For Cu3Pt (Cu3Au type), the aim is a bulk modulus of 218.8 GPa, within 1.0 GPa, by adjusting the pressure. Each run is calculated with PBEsol in VASP 6.6.1. Runs could be performed at 0, 1.5, 3 and 4.5 GPa and at no other settings.

The search starts at 0 GPa, which gives 197.0 GPa. The value from the first run, made at an extreme setting, lies below the target. With the search thus confined to one side, 3 GPa follows and gives 211.7 GPa.

A straight line through the last two runs reaches the target at about 4.4 GPa. The nearest available setting, 4.5 GPa, gives 219.4 GPa. The result meets the target of 218.8 GPa within the tolerance, so the search stops here.